Target band gap among crystals that contain selenium

Target: a band gap of 2.90 eV, within 0.08 eV, among 12 crystals that contain selenium. Each candidate is calculated in turn with GLLB-SC in GPAW. Structural relaxation preceded these calculations and was done with PBEsol.

Each candidate's mean atomic mass is already available, as listed below.

| candidate | structure | mean atomic mass (u) |
|---|---|---|
| Zn4Te2SeS | Cm | 78 |
| Zn2SeS | Cm | 60 |
| SnPb2Te2Se | P-3m1 | 145 |
| ZrPbSeO2 | P4/mmm | 82 |
| Zn3Se2S | P3m1 | 64 |
| Zn2Cd2TeSeS2 | Fmm2 | 78 |
| Zn5TeSe2S2 | Imm2 | 68 |
| RuSe2 | Pnnm | 86 |
| Cd5Te4Se | I-4 | 115 |
| ZnPbSeS | R3m | 96 |
| Zn3SeS2 | Imm2 | 57 |
| Be3CdSeS3 | P3m1 | 39 |

For crystals that contain selenium, earlier results show that a higher mean atomic mass mostly goes with a smaller band gap, and the choice of candidates follows this.

The first candidate is RuSe2, with a band gap of 1.17 eV. To raise the result, Be3CdSeS3 is chosen for its lower mean atomic mass of 39 u. It gives 3.64 eV. A linear estimate from the last two results gives a mean atomic mass of about 53 u. The closest remaining candidate, Zn3SeS2 at 57 u, yields 3.13 eV. Linear estimation from the last two results suggests a mean atomic mass near 65 u. Among the remaining crystals, Zn3Se2S with 64 u is closest and gives 2.54 eV. The last two results, joined by a straight line, point to a mean atomic mass of about 60 u. The nearest candidate left is Zn2SeS (60 u), which gives 2.93 eV. The result is within tolerance, and the search ends with this crystal after five runs.